The task: find one of 14 sheets that contain zirconium whose work function is 4.28 eV, within 0.06 eV. We calculate candidates one by one with PBE in VASP.

Earlier calculations give the mean nearest-neighbour distance of each candidate. The table lists them.

```
candidate	mean nearest-neighbour distance (Å)
ZrTaSe4	2.633
ZrSnSe3S	2.595
ZrHfMoSe6	2.628
ZrSnBi2Br2	2.921
Zr2Ti2Te3Se5	2.633
ZrHfVSe6	2.589
Zr2VSe2S4	2.497
ZrHfTaSe6	2.639
ZrGeBi2Br2	2.844
ZrTaSnSe5S	2.621
ZrTiVS6	2.421
ZrTe2	2.917
ZrHf2SnSe8	2.697
ZrHf3Te4Se4	2.753
```

Earlier data on sheets that contain zirconium show a trend. Those with a larger mean nearest-neighbour distance mostly have a smaller work function. We let this trend guide the search.

We start with ZrHfTaSe6. The result is 4.99 eV.

This is too high. So we pick a crystal with a larger mean nearest-neighbour distance: ZrGeBi2Br2, with 2.844 Å. It gives 4.29 eV.

So this crystal is the one we want. The search ends.